Identification of a crystal with a prescribed density of states near the Fermi level among crystals that contain zinc

A density of states near the Fermi level of 0.37 states/eV per atom, within 0.03 states/eV per atom, is sought among 12 crystals that contain zinc. For this purpose, the candidates are calculated individually with SIESTA at the WC level. Structural relaxation was carried out with PBE before the calculations reported here. For all candidates, the mean atomic mass is available beforehand. The values are listed below.

\begin{tabular}{lr}
\hline
candidate & mean atomic mass (u) \\
\hline
ZnAl4Pd (I422) & 46.62 \\
ZnGeAsP (R3m) & 60.98 \\
Mn2ZnAu (P4/mmm) & 93.06 \\
LiLa2ZnGa2 (P-6m2) & 81.60 \\
ZnCo (NiAs type) & 62.16 \\
Zn2CdNiO4 (Amm2) & 45.73 \\
Zn2CdCuO4 (Amm2) & 46.34 \\
Lu4MgZnPd2 (R-3m) & 125.30 \\
ZnAl (R-3m) & 46.18 \\
ZnCo3Si5 (P3m1) & 42.51 \\
ZnCuSeS (P3m1) & 59.99 \\
Mg2Zn (P-62m) & 38.00 \\
\hline
\end{tabular}

Earlier results for crystals that contain zinc show that those with a higher mean atomic mass mostly have a higher density of states near the Fermi level. This was used to guide the choice of candidates. The search is started with ZnAl, which gives 0.31 states/eV per atom. With the result below the target, ZnAl4Pd is selected next for its higher mean atomic mass of 46.62 u. This yields 0.36 states/eV per atom. This is within the tolerance of the target, 0.37 states/eV per atom, and this crystal is therefore identified as the one sought. The search ended after two runs.